The goal is a density of 2.061 g/cm³, within 0.200 g/cm³. There are 10 crystals that contain phosphorus to choose from, and each is calculated with PBEsol in GPAW only when needed. Known in advance is the mean atomic mass of each candidate, as listed here:

| candidate | mean atomic mass (u) |
|---|---|
| MnRuP2 (P2_1/m) | 54 |
| Co2W2BP (Pmn2_1) | 88 |
| Mg3BiAs2P (P-6m2) | 66 |
| Hg3Sb2P4 (P-43m) | 108 |
| Mg2PCl (P-6m2) | 29 |
| Ta2NbMoP4 (Pmm2) | 84 |
| Sr2PH (P3m1) | 52 |
| LiAgP2Se6 (C2) | 65 |
| In4Sb3P (P-43m) | 107 |
| BaHfPCl (R3m) | 96 |

For crystals that contain phosphorus, the mean atomic mass and the density mostly rise together in earlier results, with a higher mean atomic mass going with a higher density. The choice below follows this.

As a first candidate, Hg3Sb2P4 gives 6.850 g/cm³. The result is too high, so the search moves to a lower mean atomic mass. For Mg3BiAs2P, with 66 u, the value is 3.771 g/cm³. From a linear estimate based on the last two results, the target lies near a mean atomic mass of 43 u. We take Sr2PH (52 u) and get 3.007 g/cm³. Next, a linear estimate from the last two results gives a mean atomic mass of about 35 u, so Mg2PCl (29 u) is calculated. It gives 2.129 g/cm³. Here the search ends, since this is the crystal we wanted.